**Finding a wanted work function among films with (100) faces that contain silicon**

The task is to find, among 14 films with (100) faces that contain silicon, a crystal with a work function of 2.977 eV, within 0.080 eV. Each candidate is calculated in turn with r2SCAN in the unnamed code.

The table below lists the mean nearest-neighbour distance for every candidate, taken from earlier calculations.

| candidate | crystal structure | film | mean nearest-neighbour distance (Å) |
|---|---|---|---|
| Hf2TaSi2(100) | P4/mbm | 16.9 Å | 2.573 |
| Ta2Ni5Pd5Si5Ge3(100) | – | 8 Å, Ta at the surface | 2.365 |
| Sc2AlSi2(100) | P4/mbm | 9.8 Å | 2.554 |
| PtSi(100) | Pnma | 11.2 Å | 2.386 |
| Hf4Ti2Si3(100) | – | 10 Å, Ti at the surface | 2.657 |
| LaNiSi(100) | I4_1md | 10.5 Å | 2.547 |
| ThRhSi3(100) | I4mm | 8.5 Å | 2.505 |
| HfSi(100) | – | 14 Å, Hf at the surface | 2.562 |
| CoIrSiGe(100) | P2_1 | 13.8 Å | 2.312 |
| ZrTi2NbSi4(100) | – | 10 Å, Nb at the surface | 2.545 |
| ZrSi(100) | Pnma | 3.5 Å | 2.554 |
| NiSi2(100) | I4/mcm | 11.0 Å | 2.329 |
| ZrTaIr2Si2(100) | Pmn2_1 | 7.8 Å | 2.449 |
| ZrHf2NbSi4(100) | – | 11 Å, Nb at the surface | 2.606 |

Earlier results for films with (100) faces that contain silicon show that those with a larger mean nearest-neighbour distance mostly have a smaller work function. We use this to guide the choice. We start with PtSi(100), whose work function comes out as 5.035 eV. With the result above the target, the next choice is Hf4Ti2Si3(100), which has a larger mean nearest-neighbour distance of 2.657 Å. Its result is 3.005 eV. This is close enough, so the search ends with this crystal after two runs.